A search among crystals of space group P-4 for a chosen band gap

The question was which of 9 crystals of space group P-4 had a band gap of 3.913 eV, within 0.090 eV. The band gap was calculated with HSE06@PBE in GPAW, one candidate at a time. Relaxation of the crystal structures had been carried out earlier, with PBEsol.

The values of the mean atomic mass, known in advance for each candidate, are collected below.

| candidate | mean atomic mass (u) |
|---|---|
| Na3LiGa4S8 | 38.21 |
| NaLi3Ga4S8 | 36.20 |
| ZnGeAsP | 60.98 |
| AlAgSeS | 61.47 |
| AlGa8InAs10 | 72.44 |
| Na6AsPSe8 | 54.73 |
| Ge3SnSe8 | 80.70 |
| ZrSnSe2S2 | 72.00 |
| Mg5Cd3S8 | 44.70 |

In choosing among the candidates, use was made of earlier results for crystals of space group P-4: those with a higher mean atomic mass had mostly shown a smaller band gap.

Starting with Mg5Cd3S8, the calculation gave 3.479 eV. The value lay below the target. The next candidate therefore had a lower mean atomic mass: Na3LiGa4S8, with 38.21 u, which gave 3.732 eV. As the value was below the target, NaLi3Ga4S8 was calculated next, having a lower mean atomic mass, 36.20 u. It gave 3.925 eV. This result met the target of 3.913 eV within the tolerance, so the crystal sought had been identified after three runs.